The objective was a band gap of 0.4 eV, within 0.1 eV, from one of 9 crystals that contain bismuth. Candidates were calculated one after another in FLEUR with LDA (VWN). The structures were not relaxed in these runs. They had been relaxed earlier with r2SCAN+D3(BJ). The table below gives the known mean atomic mass for every candidate.

| candidate | structure | mean atomic mass (u) |
|---|---|---|
| BiSBr | Pnma | 107.0 |
| Bi2S2ICl | Pmn2_1 | 107.4 |
| BiSbS3 | R3m | 85.4 |
| BiI | zinc blende | 167.9 |
| BiSbTe3 | P3m1 | 142.7 |
| Bi4Te4SeS | P2/m | 145.7 |
| Hg3Bi2S2Cl8 | C2/m | 91.2 |
| Bi2SeSCl2 | Pmc2_1 | 100.0 |
| BiSbTeSe2 | Cm | 123.3 |

Earlier results for crystals that contain bismuth showed that those with a higher mean atomic mass mostly had a smaller band gap. This trend was used to choose the next candidate. Run one was done for Hg3Bi2S2Cl8 and gave 2.8 eV. To bring the value down, a higher mean atomic mass was needed. BiI, at 167.9 u, was calculated and returned 0.0 eV. To bring the value up, a lower mean atomic mass was needed. BiSbTe3, at 142.7 u, was calculated and returned 0.2 eV. The last two results, joined by a straight line, indicated a mean atomic mass of roughly 117.5 u. The next candidate was BiSbTeSe2 (123.3 u), giving 0.4 eV. The requirement was met, and no further crystals were examined.